# Tuning the band gap of GaBP2 (P-4m2) by adjusting the pressure

The question here is at which pressure the band gap of GaBP2 (P-4m2) reaches 1.591 eV, within 0.006 eV. We answer it with PBEsol0 calculations in PySCF. These calculations start from structures that had previously been relaxed with PBEsol. We were able to run the calculations at 0, 1.5, 3 and 4.5 GPa, and at no other settings.

Starting at 0 GPa, we obtain 1.661 eV.

With the first run at the extreme setting and its value too high, there is no room to move outward. The search proceeds with 3 GPa and obtains 1.587 eV.

This lies within the tolerance, which completes the search.